Calculations with PBE+D3(BJ) in GPAW tell us at which biaxial strain in the (0001) plane the density of NbWS4 (P-6m2) equals 5.979 g/cm³ within 0.020 g/cm³. Only the settings 0, +1, +2 and +3 % are available for a run, and the search stays within them.

We start at 0 % and obtain 6.233 g/cm³.

So far the value is too high. We know that stretching a crystal usually lowers its density. This points to +2 % as the next setting, and it yields 6.017 g/cm³.

Still not far enough, so the search moves further to +3 %, which gives 5.914 g/cm³.

Neither +2 % nor +3 % reaches the target within the tolerance, although their results lie on either side of 5.979 g/cm³, and no setting exists between them. The search therefore reports +2 %, the closer of the two, with 6.017 g/cm³. Connecting the two results by a straight line gives about +2.4 % for the target.

The table below lists every run described above, in the order in which we make them.

```
strain (%)  density (g/cm³)
0                     6.233
2                     6.017
3                     5.914
```